Calculations with SevenNet-l3i5 in SevenNet 0.13.0 are used to determine the pressure at which La2AlRuO6 (P4/mmm) attains a lattice parameter c of 3.8753 Å, to within 0.0030 Å. Only the settings 0, 5, 10 and 20 GPa are open to calculation, which means that the value in question has to be located within this fixed set.

A first calculation at 0 GPa yields 3.8936 Å. It is known that pressure usually shortens the lattice parameters. With the current value too high, this fixes the side on which the search must continue, and the run with 10 GPa returned 3.8606 Å.

A linear estimate from the last two results places the target at about 5.5 GPa, so the next run is made at 5 GPa, the closest setting available, and gives 3.8755 Å. This lies within the tolerance, and the search ends here.